## Adjusting biaxial strain in the (001) plane to reach a target density in Na3Cu5O4 (Cm)

Calculations at the PBEsol level in VASP 6.6.1 are used here to find at which biaxial strain in the (001) plane the density of Na3Cu5O4 (Cm) equals 4.557 g/cm³, within 0.005 g/cm³. At present, the calculations can be carried out at -2.4, -1.6, -0.8 and 0 % only.

At -1.6 %, the first result is 4.600 g/cm³. Our value at this stage is too high, and stretching a crystal usually lowers its density. The next setting is therefore 0 %, with a result of 4.543 g/cm³. The results at -1.6 % and 0 % lie on either side of the target. A run at -0.8 %, between them, gives 4.570 g/cm³. Neither -0.8 % nor 0 % is close enough, although these neighbouring settings give results on either side of 4.557 g/cm³. Of the two, -0.8 % is closer, at 4.570 g/cm³. A linear estimate between them reaches the target at roughly -0.41 %.